# A search among films that contain oxygen for a prescribed electron affinity

Calculations with PBEsol in VASP 6.6.1 are used to identify which of 11 films that contain oxygen has an electron affinity of 4.74 eV, within 0.10 eV. The candidates are treated one at a time.

For each candidate, the mean nearest-neighbour distance has been obtained in earlier calculations. These values are as follows.

| candidate | crystal structure | film | mean nearest-neighbour distance (Å) |
|---|---|---|---|
| SiO2(0001) | P3_221 | 5.5 Å | 1.578 |
| YNbO4(100) | P2_1 | 15.3 Å | 1.996 |
| LiAlO2(001) | P4_12_12 | 6.3 Å | 1.741 |
| Mg3ZnO4(11-20) | R-3m | 6.0 Å | 1.998 |
| MgZn2O3(010) | Imm2 | 19.4 Å | 1.947 |
| AlGaCu2O4(001) | Pnnm | 5.8 Å | 1.829 |
| Cu2SiO4(101) | I-42m | 3.9 Å | 1.691 |
| AlInO3(11-20) | R3m | 8.1 Å | 1.892 |
| Gd2O3(0001) | – | 12 Å, O at the surface | 2.300 |
| ZnWO4(001) | P2/c | 9.8 Å | 1.846 |
| SiCO4(110) | C222_1 | 13.3 Å | 1.397 |

Earlier results for films that contain oxygen show that those with a larger mean nearest-neighbour distance mostly have a smaller electron affinity. This guides the choice of candidates.

A first calculation for LiAlO2(001) yields 2.53 eV. This is too low, so a crystal with a smaller mean nearest-neighbour distance is taken next: SiCO4(110), whose mean nearest-neighbour distance is 1.397 Å. It gives 5.72 eV. A straight line through the last two results puts the target at a mean nearest-neighbour distance of about 1.503 Å. SiO2(0001) comes nearest among those left, at 1.578 Å. It gives 4.78 eV. This crystal is therefore the one sought, and the search ends.